This search determines which of 8 crystals that contain oxygen reaches a band gap of 2.77 eV within 0.20 eV. The band gap is obtained with PBE+D3(BJ) in the unnamed plane-wave code, for one candidate per run. The volume per atom of each candidate, known from earlier calculations, is listed below.

```
candidate,structure,volume per atom (Å³)
LaTaNO2,Imma,13.1
BaTiO3,P4mm,12.9
SnO,litharge,17.5
SnO,C2,17.5
SiO2,Ibam,13.0
Al2O3,P6_3/mmc,10.3
HCO2,Pbca,9.8
Al2Te2O,P-3m1,19.8
```

The choice is guided by earlier results for crystals that contain oxygen: in these, the band gap is mostly smaller where the volume per atom is larger. The first candidate is SnO (C2). Its band gap is 0.00 eV. Since the value falls short of the target, the search moves to a smaller volume per atom. SiO2, at 13.0 Å³, gives 4.82 eV. The value is too high. LaTaNO2, with its larger volume per atom of 13.1 Å³, is calculated next and yields 0.00 eV. Search terminated without result. From the results so far and the search rule, the sought crystal should have a volume per atom between 13.0 Å³ and 13.1 Å³. None of the untried candidates falls in this interval. Closest value obtained: 4.82 eV, for SiO2.